# The pressure that gives Ge2NF (Aem2) a chosen lattice parameter a

The aim is to find the pressure at which the lattice parameter a of Ge2NF (Aem2) reaches 7.5756 Å, within 0.0080 Å. Calculations with rev-vdW-DF2 in VASP 6.6.1 answer this. Only the settings 0, 1.5, 3 and 4.5 GPa were available for the runs.

Run one is at 1.5 GPa, with a result of 7.6936 Å. The result so far is too high. It is known that pressure usually shortens the lattice parameters. The next run therefore uses 4.5 GPa. It gives 7.5733 Å. The result is within the tolerance. No further runs are needed.